It is to be determined at which pressure a lattice parameter b of 13.891 Å ± 0.020 Å is obtained for AlMoB (Cmcm). SevenNet-l3i5 calculations are run in SevenNet 0.13.0 for this. Runs can be performed at the following settings only: 0, 5, 10 and 15 GPa.

At 0 GPa, a value of 14.019 Å is found in the first run. It is known that pressure usually shortens the lattice parameters. With the current value too high, the search was therefore moved to 5 GPa, which gave 13.885 Å. 13.885 Å at 5 GPa is within the tolerance, so the target is met.